At which biaxial strain in the (001) plane does HfTiTa2Si8 (Pm) reach a volume per atom of 14.69 Å³, within 0.03 Å³? We settle this with r2SCAN calculations done in GPAW. The calculations can be done at -3.6, -2.4, -1.2 and 0 % and at no other settings.

The search begins at -1.2 %, with a result of 14.88 Å³.

Our current value was too high. Physics helps here: stretching a crystal usually gives it more volume. That fixes the side of the next setting, -2.4 %, and the run there gave 14.69 Å³. That result falls inside the tolerance, and the search ends after two runs.